Locating the pressure at which Ca2CdSnCl8 (P4mm) reaches a target lattice parameter a

This section determines the pressure that gives Ca2CdSnCl8 (P4mm) a lattice parameter a of 4.82 Å, within 0.01 Å, from PBE+D3(BJ) calculations in VASP. The available settings are limited to 0, 1.5, 3 and 4.5 GPa.

Our starting point is 0 GPa, with a result of 4.97 Å. So far the result is too high. From physics, pressure usually shortens the lattice parameters. This points to 3 GPa, and the run gives 4.86 Å.

From a straight line through the two most recent runs, the target lies at roughly 4.1 GPa. At 4.5 GPa, the closest available setting, we find 4.83 Å. This value is within the tolerance, which ends the search.